Find the pressure that brings the lattice parameter c of AlCuTe2 (P3m1) to 6.83 Å within 0.01 Å. Calculations use PBEsol in VASP 6.6.1. Restrict the search to 0, 2, 4 and 6 GPa, since these are the only settings at which runs can be carried out.

At 0 GPa the result is 6.96 Å.

So far the result is too high, and pressure usually shortens the lattice parameters. This points to 4 GPa, where we obtain 6.83 Å. This falls within the tolerance, which ends the search.